The question for Ta3NbO10 (Amm2) is which pressure gives a band gap of 2.86 eV within 0.02 eV. Runs with PBEsol in the unnamed code settle it. Runs are possible only at 0, 1.5, 3 and 4.5 GPa, so the answer is limited to these settings.

A first run at 0 GPa yields 2.71 eV.

Run one was made at the edge of the available settings. Its value was too low, which leaves settings on one side only. Setting 1.5 GPa comes next and gives 2.85 eV.

With this, the target is met and the search is complete.